Which of 9 crystals that contain lithium has an effective hole mass of 1.449 mₑ, within 0.030 mₑ? The effective hole mass is calculated with r2SCAN in VASP, one candidate at a time.

Earlier calculations give the minimum direct gap of each candidate:

```json
[
  {"candidate": "Li3SbS4", "structure": "I-43m", "minimum direct gap (eV)": 2.32},
  {"candidate": "BaLi2Ta2O7", "structure": "I4/mmm", "minimum direct gap (eV)": 3.04},
  {"candidate": "Li2GeSe3", "structure": "Imm2", "minimum direct gap (eV)": 1.00},
  {"candidate": "Li3N", "structure": "P6_3/mmc", "minimum direct gap (eV)": 2.66},
  {"candidate": "LiInO2", "structure": "I4_1/amd", "minimum direct gap (eV)": 3.21},
  {"candidate": "Li4MgP2", "structure": "R-3m", "minimum direct gap (eV)": 1.27},
  {"candidate": "Li2ZrN2", "structure": "P-3m1", "minimum direct gap (eV)": 2.79},
  {"candidate": "Li2TaNbO6", "structure": "R-3", "minimum direct gap (eV)": 3.44},
  {"candidate": "Li2SiTe3", "structure": "Imm2", "minimum direct gap (eV)": 0.48}
]
```

Previous results on crystals that contain lithium indicate that the effective hole mass is mostly larger when the minimum direct gap is larger. This trend directs the search.

1. Run 1: Li2TaNbO6, with an effective hole mass of 1.709 mₑ.
2. Above target, so the next candidate is Li3N, with a smaller minimum direct gap of 2.66 eV. It gives 1.241 mₑ.
3. Linear estimate from the last two results: a minimum direct gap of about 3.01 eV. The closest remaining candidate is BaLi2Ta2O7, at 3.04 eV. Result: 1.446 mₑ.

The search ends with this crystal.